### Screening crystals of space group R3 for a given elastic constant C13

We searched 10 crystals of space group R3 for an elastic constant C13 of 32 GPa within 3 GPa, calculating one candidate at a time with MACE-MPA-0+D3(BJ) in MACE.

Each candidate's volume per atom, from earlier calculations:

\begin{tabular}{lr}
\hline
candidate & volume per atom (Å³) \\
\hline
ScGaIn2O6 & 11.86 \\
ScGa2InO6 & 10.98 \\
MgTiCdSnO6 & 11.73 \\
BiSbI6 & 40.83 \\
Cd2SiSnO6 & 11.85 \\
LaSc2RuO6 & 12.64 \\
Si3Ge3N8 & 10.53 \\
YScAl2O6 & 10.69 \\
Sc2AlInO6 & 11.13 \\
NaLiTaNbS6 & 19.84 \\
\hline
\end{tabular}

For crystals of space group R3, earlier results mostly pair a larger volume per atom with a lower elastic constant C13, and this guides the search.

The search begins with MgTiCdSnO6, at 93 GPa.

Above the target, hence NaLiTaNbS6 next, whose volume per atom of 19.84 Å³ is larger. Result: 33 GPa.

The target, 32 GPa, is met within tolerance, so the search ends with this crystal after two runs.